Search over biaxial strain in the (0001) plane for a chosen band gap of GaIn3O6 (R3)

Target: a band gap of 1.403 eV for GaIn3O6 (R3), within 0.020 eV. Calculations with PBEsol in VASP 6.6.1 search over biaxial strain in the (0001) plane. Only the settings -1, 0, +1 and +2 % are available for runs.

At +1 %, the result is 1.203 eV. This is below the target. To find the direction, a second run follows at 0 %, giving 1.316 eV.

A straight line through the last two runs reaches the target at about -0.8 %. The nearest available setting, -1 %, gives 1.403 eV. That meets the target of 1.403 eV within tolerance. The search stops here, after three runs.